# Screening crystals that contain niobium for a target formation energy

Among 14 crystals that contain niobium, one with a formation energy of -1.32 eV/atom within 0.09 eV/atom is sought. PBEsol calculations in SIESTA 5.4.2, one candidate at a time.

Already known mean atomic mass per candidate:

| candidate | structure | mean atomic mass (u) |
|---|---|---|
| Ta4Nb4P7C | Imm2 | 82.77 |
| Nb4CO3 | Pmmm | 53.95 |
| Ta2Nb3CN4 | I4/mmm | 70.87 |
| Ca2ScNbO6 | Pmm2 | 31.40 |
| Ta2NbTe6 | C2/m | 135.60 |
| HfTi2NbN4 | Pmm2 | 52.89 |
| Li2TaNbO6 | Amm2 | 38.37 |
| Nb2GeO6 | P-3m1 | 39.38 |
| Nb3Al5 | Pmmm | 51.70 |
| NbAlSe2O2 | Cmmm | 51.64 |
| Hf3NbS8 | I-42m | 73.74 |
| Nb2W2CN3 | Cmmm | 75.94 |
| NbInO4 | Cmmm | 45.29 |
| HfTaNb2N4 | P-6m2 | 75.16 |

Earlier results for crystals that contain niobium show that a higher mean atomic mass mostly goes with a higher formation energy. This guides the choice of candidates.

Candidate 1 is Nb2GeO6, with a formation energy of -2.29 eV/atom.

Since the result falls short, the next pick has a higher mean atomic mass: Ta2Nb3CN4 at 70.87 u, yielding -1.22 eV/atom.

The result is too high, which points to a lower mean atomic mass. The next candidate is therefore Nb4CO3, with a mean atomic mass of 53.95 u, and it gives -1.37 eV/atom.

Match found after three runs: this crystal meets -1.32 eV/atom within tolerance.